The question here is at which biaxial strain in the (0001) plane the mean nearest-neighbour distance of Al3Ga5Se8 (P3m1) reaches 2.433 Å, within 0.002 Å. We answer it with r2SCAN+D3(BJ) calculations in GPAW 26.7.0. The settings we can run are -2, -1, 0, +1 and +2 %, and those are the only ones available to us.

First we try 0 %. The result is 2.450 Å. Here the physics tells us where to go: stretching a crystal usually moves its atoms apart. Our value is too high, so we step to -1 % and get 2.441 Å.

The linear estimate from the last two runs is about -1.9 %. We take -2 %, the nearest setting we have, which gives 2.432 Å. That is within the tolerance, and the search stops after three runs.